At which share of Ga replaced by Al does the volume per atom of GaCuO2 (R-3m) reach 10.3 Å³, within 0.1 Å³? We answer this with PBEsol calculations in VASP 6.6.1. Keep in mind that runs are possible only at 0, 33.3, 66.7 and 100 %.

Our first calculation is at 0 %. It gives 10.9 Å³. The first run used a setting at one end of the range, and its value came out too high. That leaves only settings on one side, so the next run uses 66.7 %, which gives 10.3 Å³. Since this lies within the tolerance, we stop here.